At which strain along [1-100] under uniaxial stress does NaLiS2 (P6_3/mmc) attain a uniaxial stress of 0.3 GPa, to within 0.1 GPa? This was determined from PBEsol calculations performed with Quantum ESPRESSO. Calculations are available only at the following settings: -1.6, -0.8, +0.8 and +1.6 %.

We began at -0.8 %, which yields -0.4 GPa. Because more stretching needs more tensile stress, a value that is too low indicates on which side the target lies. The next run was therefore made at +1.6 % and yielded 0.7 GPa. A linear estimate from the last two results places the target near +0.73 %. At the closest available setting, +0.8 %, we obtain 0.3 GPa. This lies within the tolerance of the target value, and the search therefore stops here.

The calculations described above are listed in the following table in the order in which they were performed.

| strain (%) | uniaxial stress (GPa) |
|---|---|
| -0.8 | -0.4 |
| 1.6 | 0.7 |
| 0.8 | 0.3 |